Using CP2K 2026.2 with PBE+D3, we looked for the biaxial strain in the (100) plane at which CdCu2SnO4 (C2/m) attains a density of 6.26 g/cm³, accepting results within 0.02 g/cm³. Runs are available at -3.6, -2.4, -1.2 and 0 % and at no other settings.

A first run at −3.6 % returns 6.37 g/cm³. The value so far is too high. Since stretching a crystal usually lowers its density, the next run moved to −1.2 %, which gave 6.14 g/cm³. Following a straight line through the two most recent runs, we expect the target around −2.5 %. At −2.4 %, the nearest available setting, we obtain 6.25 g/cm³. This is close enough to 6.26 g/cm³ to satisfy the tolerance, and the search stops at this point.